Runs with PBEsol in the unnamed plane-wave code determine at which strain along [0001] under uniaxial stress the volume per atom of TlIr2Pb2 (P-3m1) comes to 21.373 Å³, within 0.004 Å³. No settings other than -1.2, 0, +1.2 and +2.4 % are available for runs.

At -1.2 % the result is 21.345 Å³.

The value so far is too low. Since stretching a crystal usually gives it more volume, the next run uses +1.2 %, which gives 21.402 Å³.

By a straight line through the last two runs, the target lies near 0.0 %. At 0 %, the nearest available setting, the result is 21.375 Å³.

With 21.375 Å³, the run at 0 % meets the target after three runs.